This section describes how I searched for the biaxial strain in the (001) plane at which the in-plane stress of P4Se3S3 (Cm) equals 1.01 GPa within 0.20 GPa, with calculations at the PBE+D3(BJ) level in GPAW 26.7.0. Only -2.4, -1.2, +1.2 and +2.4 % can be used as settings.

At +2.4 %, the first calculation yields 1.95 GPa. At this point the result was too high. It is known that more stretching needs more tensile stress, so the next run used −1.2 % and gave −1.16 GPa. A straight line through the last two runs reaches the target at about +1.3 %. The nearest available setting is +1.2 %, which gives 1.04 GPa. The value is within the tolerance, so the search was complete after three runs.